The question was at which pressure the lattice parameter c of La2AlFeO6 (P4/mmm) comes to 7.718 Å, within 0.010 Å. We answered it with PBE calculations in Quantum ESPRESSO 7.5. Only the settings 0, 5, 10 and 20 GPa can be computed.

The first run, at 5 GPa, gave 7.653 Å.

So far the result is too low. It is known that pressure usually shortens the lattice parameters. The search therefore moves to 0 GPa. There the value is 7.719 Å.

This lies within the tolerance of the target value. No further runs are needed.